The density of states near the Fermi level of 14 films with (001) faces that contain tungsten is computed candidate by candidate at the PBEsol level in the unnamed plane-wave code until a value of 1.4 states/eV per atom within 0.1 states/eV per atom is obtained. Values of the mean nearest-neighbour distance from earlier calculations are given below for all candidates.

\begin{tabular}{lrrr}
\hline
candidate & crystal structure & film & mean nearest-neighbour distance (Å) \\
\hline
WSiGe(001) & – & 8 Å, Ge at the surface & 2.610 \\
WSiAs(001) & – & 8 Å, As at the surface & 2.624 \\
Rh2WO6(001) & P4\_2/mnm & 4.5 Å & 1.916 \\
AlW2(001) & Fmmm & 19.6 Å & 2.660 \\
TiIr2WO8(001) & Immm & 9.8 Å & 1.941 \\
Nb2W(001) & – & 10 Å, Nb at the surface & 2.731 \\
Ti2WO5(001) & – & 10 Å, W at the surface & 1.881 \\
V4W3(001) & I4/mmm & 10.6 Å & 2.558 \\
WSi2(001) & I4/mmm & 11.7 Å & 2.556 \\
WMoC(001) & P2\_12\_12 & 6.0 Å & 2.065 \\
WO2(001) & rutile & 8.0 Å & 1.961 \\
NbWMo(001) & – & 10 Å, Mo at the surface & 2.697 \\
CuWO4(001) & P2/c & 7.5 Å & 1.815 \\
W2C(001) & Pbcn & 7.8 Å & 2.075 \\
\hline
\end{tabular}

Among films with (001) faces that contain tungsten, a higher density of states near the Fermi level has mostly been found together with a larger mean nearest-neighbour distance in earlier work. The selection is guided accordingly.

WO2(001) is calculated first and gives 0.5 states/eV per atom. As the result is too low, Nb2W(001) is calculated next, its mean nearest-neighbour distance of 2.731 Å being larger. It yields 1.3 states/eV per atom. With this value, the target of 1.4 states/eV per atom is reached, and this crystal was taken as the answer after two runs.